# A target band gap among crystals that contain germanium

Which of 10 crystals that contain germanium has a band gap of 4.15 eV, within 0.20 eV? Candidates are calculated one at a time with SCAN using VASP. Before these calculations, all structures had been relaxed with PBEsol. For every candidate, the mean atomic mass is already available. The list follows.

\begin{tabular}{lr}
\hline
candidate & mean atomic mass (u) \\
\hline
ZrGeO4 (P4/nbm) & 38 \\
GePb2Se3 (P-3m1) & 121 \\
CoNiRuGe6 (P3m1) & 73 \\
Si4Ge (R3m) & 37 \\
Li8GeO6 (P6\_3cm) & 15 \\
VGe2Sb (R3m) & 79 \\
ZrGeO4 (Cmmm) & 38 \\
GeSnO4 (Pnc2) & 43 \\
Si4Ge4PbC (Cm) & 62 \\
Si14GeSn (P-42m) & 37 \\
\hline
\end{tabular}

Candidates are chosen with one trend in mind. In earlier results for crystals that contain germanium, those with a higher mean atomic mass mostly show a smaller band gap.

The first candidate is VGe2Sb. Its band gap comes out as 0.00 eV. The last result is too low. A lower mean atomic mass should help, so Li8GeO6 (15 u) is calculated. It gives 4.18 eV. This crystal meets the target. No further candidates were checked.